This exercise finds the share of Na replaced by W giving Na (Pm-3n) a lattice parameter a of 6.62 Å, within 0.08 Å. All runs are PET-OMAD-S calculations in UPET. The choice of settings is limited to 0, 12.5, 87.5 and 100 %.

We start at 87.5 % and obtain 5.04 Å.

Since the value is too low and the direction is unknown, we try 100 %. This gives 5.03 Å.

That step went in the wrong direction. A run at 0 %, on the opposite side, yields 6.64 Å.

The value is close enough to the target, so the search ends after three runs.

All runs from this section are collected in the following table in the order they were carried out.

```
share replaced (%)  a (Å)
87.5                 5.04
100                  5.03
0                    6.64
```